Finding the biaxial strain in the (0001) plane that gives ZrAs (P6_3/mmc) a chosen mean nearest-neighbour distance

Using WC in GPAW, we look for the biaxial strain in the (0001) plane that brings the mean nearest-neighbour distance of ZrAs (P6_3/mmc) to 2.700 Å, with a tolerance of 0.001 Å. The available settings are limited to -1, 0, +1 and +2 %.

The first calculation is done at 0 %. It comes out at 2.681 Å.

Our current value is too low, and stretching a crystal usually moves its atoms apart. The search therefore moves to +2 %, which gives 2.700 Å. This is close enough to the target, and no further runs are needed.